The target was a minimum direct gap of 0.4 eV, within 0.1 eV, among 12 crystals of space group R3m that contain selenium. Each candidate was calculated separately with rev-vdW-DF2 in Quantum ESPRESSO.

The mean atomic mass was already known for every candidate, as listed below.

<table>
<tr><th>candidate</th><th>mean atomic mass (u)</th></tr>
<tr><td>CdPbSeS</td><td>107.7</td></tr>
<tr><td>Al2TeSe</td><td>65.1</td></tr>
<tr><td>Bi4Te3Se3</td><td>145.6</td></tr>
<tr><td>Al2SeS</td><td>41.2</td></tr>
<tr><td>Ge4SnTe4Se</td><td>99.9</td></tr>
<tr><td>BiSbTeSe2</td><td>123.3</td></tr>
<tr><td>ScSbSe3</td><td>80.7</td></tr>
<tr><td>TiPbSeC</td><td>86.5</td></tr>
<tr><td>CdPbSe2</td><td>119.4</td></tr>
<tr><td>InSe</td><td>96.9</td></tr>
<tr><td>GeBi2Te3Se</td><td>136.1</td></tr>
<tr><td>Bi2SeO2</td><td>105.8</td></tr>
</table>

Among crystals of space group R3m that contain selenium, a higher mean atomic mass had mostly gone with a smaller minimum direct gap in earlier results, and the candidates were chosen accordingly.

First, CdPbSe2 was calculated, giving 1.2 eV. Since the value was above the target, the search moved to a higher mean atomic mass with Bi4Te3Se3, at 145.6 u, which gave 0.1 eV. The linear estimate from the last two results pointed to a mean atomic mass of about 138.5 u, and GeBi2Te3Se, whose mean atomic mass was 136.1 u, came closest of the remaining crystals. It gave 0.3 eV. This crystal was the one sought, and no further candidates were examined.